# Finding the pressure at which In8Te6SeS (Cmm2) reaches a set density

Aim: find the pressure at which the density of In8Te6SeS (Cmm2) reaches 6.65 g/cm³, within 0.05 g/cm³. Calculations with r2SCAN+rVV10 in VASP answer this. The choice of setting is limited to 0, 1.5, 3 and 4.5 GPa.

Run 1 is at 0 GPa. It gives 6.01 g/cm³. The value is too low. We know that pressure raises the density. So we move to 1.5 GPa. The result is 6.35 g/cm³. The last two runs define a straight line. It meets the target near 2.8 GPa. The closest setting is 3 GPa, which gives 6.68 g/cm³. This lies within the tolerance. The search is complete after three runs.